## Finding the right minimum direct gap among crystals of three elements

We have 14 crystals of three elements to choose from. We want one with a minimum direct gap of 1.51 eV, give or take 0.10 eV. Each candidate is calculated in turn with PBE in GPAW 26.7.0. Before these calculations, the structures had been relaxed with PBEsol. Here is the mean atomic mass of each candidate. These values are already known.

\begin{tabular}{lr}
\hline
candidate & mean atomic mass (u) \\
\hline
AlB2Sb3 (Imm2) & 69 \\
Zn4Te3Se (P-43m) & 90 \\
ScCuS2 (P3m1) & 43 \\
ZnGa2Se4 (I-4) & 74 \\
InBN2 (P-4m2) & 38 \\
BSbO4 (I4\_1/amd) & 33 \\
ZnPb3Se4 (P3m1) & 125 \\
GaHO2 (Pmn2\_1) & 26 \\
HfTi3O8 (Cm) & 38 \\
ScBiO3 (R3m) & 60 \\
MgCd5S6 (P3m1) & 65 \\
LaYS3 (P3m1) & 65 \\
Al2GaSb3 (Cc) & 81 \\
Zr4HfO10 (I4/m) & 47 \\
\hline
\end{tabular}

We can lean on earlier results for crystals of three elements. In those, crystals with a higher mean atomic mass mostly had a smaller minimum direct gap. The choice follows this trend.

First up is HfTi3O8, with a minimum direct gap of 3.04 eV.

The result is too high. We move to a higher mean atomic mass and take ZnGa2Se4 (74 u). It gives 1.58 eV.

It meets the target within the tolerance. We have found our crystal.